Choice of biaxial strain in the (0001) plane for a target volume per atom of AlGa4P4N (R3m)

The aim is to find the biaxial strain in the (0001) plane at which the volume per atom of AlGa4P4N (R3m) reaches 17.73 Å³, within 0.08 Å³. Calculations with LDA in SIESTA are used. The available settings are limited to -4.5, -3, -1.5 and 0 %.

A first run at 0 % gives 17.93 Å³. As the value is too high and stretching a crystal usually gives it more volume, the next run uses -1.5 %. The result is 17.52 Å³. No available setting reaches the target of 17.73 Å³ within tolerance. The results for the neighbouring settings -1.5 % and 0 % bracket it, but neither is close enough. The closest is 0 %, with 17.93 Å³, and a straight line between the two results reaches the target at about -0.7 %.